This search aims to find which of 10 crystals that contain nickel reaches a transverse speed of sound of 1.53 km/s, to within 0.06 km/s. The calculations use PET-OMat-S in UPET 0.3.1, one crystal after another.

For every candidate, the mean nearest-neighbour distance is known from previous calculations, as the following table shows.

```
candidate   structure  mean nearest-neighbour distance (Å)
InNi2Sb          Immm                                 2.76
NiIr2RuSi8         Cm                                 2.41
V2NiSnO8         C2/m                                 1.79
Ni2AuPtSi2       P3m1                                 2.34
Mn2Ni          I4/mmm                                 2.48
Ni2AsI          P-6m2                                 2.51
NiAs2        fluorite                                 2.55
CoNi2PtB4          Pm                                 1.98
NiCuSn8          C222                                 2.75
BaNi3O4          Cmmm                                 2.02
```

Past results for crystals that contain nickel suggest that a larger mean nearest-neighbour distance mostly comes with a lower transverse speed of sound. The search leans on that tendency when picking candidates.

The first candidate is CoNi2PtB4, and its transverse speed of sound comes out at 3.05 km/s. That is too high, so the next candidate should have a larger mean nearest-neighbour distance: NiAs2, with 2.55 Å. It gives 2.18 km/s. Since the value is above the target, the search moves to a crystal with a larger mean nearest-neighbour distance, namely InNi2Sb (2.76 Å), which gives 0.74 km/s. A linear estimate places the target at a mean nearest-neighbour distance of around 2.64 Å, so the next candidate is NiCuSn8, whose mean nearest-neighbour distance is 2.75 Å. It gives 1.54 km/s. This is within the tolerance of the target value, so this crystal is the answer.